Calculations with PBE in VASP are used to locate the biaxial strain in the (100) plane at which BaSrBi (Imm2) has a mean nearest-neighbour distance of 3.43 Å, within 0.01 Å. Calculations are available only at -3.6, -2.4, -1.2 and 0 %.

The initial run is made at 0 % and gives 3.54 Å. So far the value is too high. It is known that stretching a crystal usually moves its atoms apart. The next run accordingly used -2.4 % and obtained 3.47 Å. A straight line through the previous two results crosses the target at about -3.8 %. Taking the nearest available setting, -3.6 %, yields 3.43 Å. With this result inside the tolerance, the search is complete.

For reference, the runs described above are listed below in the sequence in which they were made.

\begin{tabular}{lr}
\hline
strain (\%) & mean nearest-neighbour distance (Å) \\
\hline
0 & 3.54 \\
-2.4 & 3.47 \\
-3.6 & 3.43 \\
\hline
\end{tabular}